The aim is to find the strain along [100] under uniaxial stress at which AlInCu2Se4 (I-4) has a mean nearest-neighbour distance of 2.4285 Å, to within 0.0005 Å. Calculations use PBEsol in VASP 6.6.1. Calculations can be done at -3, -1.5, 0, +1.5 and +3 % only, which sets the resolution of the answer.

We start at 0 % and obtain 2.4229 Å. The value so far is too low. Since stretching a crystal usually moves its atoms apart, the next run moves to +3 %. It gives 2.4286 Å. That meets the target of 2.4285 Å within the tolerance. The search ends after two runs. The runs suggest that exactly 2.4285 Å corresponds to about +2.95 %.